# Which share of As replaced by P gives TaVSi2As2 (P4mm) the wanted density

Search log for TaVSi2As2 (P4mm): which share of As replaced by P gives a density of 6.95 g/cm³, with a tolerance of 0.06 g/cm³? Each point is a PBEsol calculation in the unnamed code. Of all possible settings, only 0, 25, 50, 75 and 100 % can be used in a run.

Starting point 0 % yields 8.13 g/cm³.

With the starting run at the edge of the range and its value too high, all remaining candidates lie on one side. Result for 50 %: 7.56 g/cm³.

Going further in the same direction, to 100 %, gives 6.97 g/cm³, since the last step did not go far enough.

This meets the tolerance. Search finished.